We look among 12 crystals that contain chromium for one with a density of 7.53 g/cm³, within 0.20 g/cm³. Each candidate is calculated separately with SevenNet-0 in SevenNet. The following table gives the known mean atomic mass of each candidate.

```
candidate,structure,mean atomic mass (u)
Mn3Zn2Cr3C2,P-4m2,47.6
TiCrPb2O6,P4/mmm,61.0
VCrMo2N4,P-3m1,43.9
CrNi3,Fm-3m,57.0
NbCrMoN3,Imm2,47.1
TiCrC2,R-3m,31.0
Ta2NbCrN4,P3m1,70.4
Cr3Si,Pm-3n,46.0
TaCrC2,R-3m,64.2
Nb2Cr2SiC3,P3m1,44.2
CrFePdPt,Pmm2,102.3
VCrCN,R3m,32.2
```

For crystals that contain chromium, earlier results suggest a simple rule: a higher mean atomic mass usually means a higher density. We let this rule steer the search. Starting with TiCrPb2O6, we find a density of 8.25 g/cm³. The value exceeds the target. Next is CrNi3, with a lower mean atomic mass, namely 57.0 u. The calculation gives 8.49 g/cm³. The value for CrNi3 departs from the target, contrary to the guide. The mean atomic mass is evidently not the only thing that matters, so we keep searching. To lower the result, the next crystal has a lower mean atomic mass: NbCrMoN3, at 47.1 u. Its calculation gives 7.63 g/cm³. So this is the crystal we were looking for.